Setting the mean nearest-neighbour distance of InAgPBr (P2/m) through the choice of pressure

The aim is the pressure that brings the mean nearest-neighbour distance of InAgPBr (P2/m) to 2.63 Å, within 0.01 Å. Calculations with PET-OMAD-S in UPET answer this. The accessible settings are limited to 0, 1.5, 3 and 6 GPa.

The calculation at 0 GPa comes first and gives 2.66 Å. Because pressure usually brings the atoms closer together, a value that is too high calls for 1.5 GPa. This gives 2.65 Å.

The result moved toward the target without reaching it, so we continue to 3 GPa, which gives 2.63 Å. This lies within tolerance, so the search stops after three runs.